## Which thickness of a film with (100) faces gives the wanted mean nearest-neighbour distance for ZnGeN2 (Pna2_1)

Target: a mean nearest-neighbour distance of 1.878 Å for ZnGeN2 (Pna2_1), within 0.003 Å. The setting to vary is the thickness of a film with (100) faces. All runs use MACE-MPA-0+D3(BJ) in MACE 0.3.16. The search is limited to 5.5, 8.2, 10.9 and 13.6 Å. Runs cannot be made at any other setting.

First run: at 8.2 Å, the value is 1.863 Å. That is too low. The direction is not yet known. A second run goes at 13.6 Å. It gives 1.885 Å. The results at 8.2 Å and 13.6 Å bracket the target. So 10.9 Å, which lies between, is tried next. It gives 1.877 Å. That is close enough to 1.878 Å. No further runs are needed.